The band gap across crystals of space group Pmc2_1 that contain nitrogen: finding a match

We search 9 crystals of space group Pmc2_1 that contain nitrogen for a band gap of 0.6 eV, allowing a deviation of 0.1 eV. The calculations, one candidate at a time, use PBE in GPAW. Before these calculations, all structures were relaxed with a different method, PBEsol.

The mean atomic mass of every candidate is known in advance and is given in the following table.

<table>
<tr><th>candidate</th><th>mean atomic mass (u)</th></tr>
<tr><td>SiGeSn2N4</td><td>49</td></tr>
<tr><td>GaInAsN</td><td>68</td></tr>
<tr><td>AlBN2</td><td>16</td></tr>
<tr><td>In2AsN</td><td>80</td></tr>
<tr><td>Ga2AsN</td><td>57</td></tr>
<tr><td>GaAlN2</td><td>31</td></tr>
<tr><td>InAlN2</td><td>42</td></tr>
<tr><td>GaInN2</td><td>53</td></tr>
<tr><td>ScGaN2</td><td>36</td></tr>
</table>

We can guide the search with a trend seen in earlier results for crystals of space group Pmc2_1 that contain nitrogen: where the mean atomic mass is higher, the band gap is mostly smaller. The calculation for GaAlN2, our first candidate, yields 3.1 eV. Too high. A crystal with a higher mean atomic mass should bring us closer, so we try GaInAsN with 68 u, which gives 0.0 eV. From the last two results, a linear estimate gives a mean atomic mass of roughly 61 u. Among the candidates left, Ga2AsN is nearest with 57 u. The result is 0.0 eV. Too low. A crystal with a lower mean atomic mass should bring us closer, so we try SiGeSn2N4 with 49 u, which gives 0.6 eV. This matches the target of 0.6 eV, so the search stops after four runs.